**Finding the biaxial strain in the (001) plane at which HfWO4 (Pc) reaches a chosen density**

To see at which biaxial strain in the (001) plane HfWO4 (Pc) attains a density of 10.520 g/cm³, within 0.010 g/cm³, we run a sequence of calculations with PBE in VASP 6.6.1. We should keep in mind that runs can only be made at the following settings: -0.5, 0, +0.5 and +1 %.

The first calculation is done at +0.5 %. It gives 10.539 g/cm³. The value so far is too high. Since stretching a crystal usually lowers its density, the next setting should lie on the side this indicates, and so we take +1 %, which gives 10.486 g/cm³. Here the search ends without a match. The settings +0.5 % and +1 % are neighbours, and the target of 10.520 g/cm³ falls between their results, but neither result lies within the tolerance. The closer of the two is +0.5 %, at 10.539 g/cm³. A straight line between the two results would reach the target at about +0.68 %.